### Search over biaxial strain in the (001) plane for a chosen mean nearest-neighbour distance in AgMo (Cmmm)

Question: at which biaxial strain in the (001) plane does the mean nearest-neighbour distance of AgMo (Cmmm) reach 2.608 Å, within 0.004 Å? Answered by calculations with PBEsol in VASP 6.6.1. Runs can be set up at -1.6, -0.8, 0, +0.8 and +1.6 %. Intermediate settings are not possible.

The first calculation, at 0 %, yields 2.631 Å.

Current value: too high. Since stretching a crystal usually moves its atoms apart, the next setting is −0.8 %. Result: 2.610 Å.

That meets the target 2.608 Å within tolerance. Search stopped after two runs.